Locating a target effective electron mass within a set of crystals that contain iodine

Among 15 crystals that contain iodine, we searched for one with an effective electron mass of 0.494 mₑ, within 0.030 mₑ, calculating one candidate at a time with VASP 6.6.1 at the PBE level.

For each candidate, the table below gives the band gap obtained in earlier calculations.

```json
[
  {"candidate": "LiAgI2O6", "structure": "P3", "band gap (eV)": 2.11},
  {"candidate": "CaZnPI", "structure": "R3m", "band gap (eV)": 1.59},
  {"candidate": "Na2SbH2I", "structure": "Pm", "band gap (eV)": 0.46},
  {"candidate": "CsPbI3", "structure": "cubic perovskite", "band gap (eV)": 1.49},
  {"candidate": "RbAgI2", "structure": "P-3m1", "band gap (eV)": 2.15},
  {"candidate": "Na3CuI4", "structure": "P-43m", "band gap (eV)": 2.15},
  {"candidate": "Cs4I3Br", "structure": "Im-3m", "band gap (eV)": 3.74},
  {"candidate": "Ag3I2Br", "structure": "P-6m2", "band gap (eV)": 0.62},
  {"candidate": "ZnAl2P2I2", "structure": "C2", "band gap (eV)": 1.11},
  {"candidate": "BaYbPI", "structure": "R3m", "band gap (eV)": 1.46},
  {"candidate": "Cu3I2Br", "structure": "Cm", "band gap (eV)": 0.80},
  {"candidate": "Cs2Sn2I3Br3", "structure": "Pmmm", "band gap (eV)": 0.42},
  {"candidate": "Cs4HfSnI12", "structure": "R-3m", "band gap (eV)": 0.63},
  {"candidate": "BaPbI2F2", "structure": "R-3m", "band gap (eV)": 2.33},
  {"candidate": "K3ICl2", "structure": "P-6m2", "band gap (eV)": 3.39}
]
```

The choice among the candidates is guided by earlier results for crystals that contain iodine, in which a larger band gap mostly came with a larger effective electron mass. A first calculation for BaPbI2F2 gives 0.754 mₑ. The value lies above the target, and the next candidate, BaYbPI, has a smaller band gap of 1.46 eV. It yields 0.475 mₑ. The search therefore ends with this crystal, which is the one that was sought.